In this example we ask at which strain along [001] under uniaxial stress the volume per atom of Si5Ge (C2/m) reaches 20.831 Å³, within 0.010 Å³. We answer the question with calculations using PBE in CP2K 2026.2. The available settings are limited to -1.5, -1, -0.5 and 0 %, and the answer must be sought among these.

To begin with, we try 0 %, and the result is 20.904 Å³.

Our result is too high, and we use what is known to decide the next step. As stretching a crystal usually gives it more volume, the appropriate setting is −0.5 %. With it we obtain 20.828 Å³.

The value agrees with the target of 20.831 Å³ within the tolerance, which concludes the search after two runs.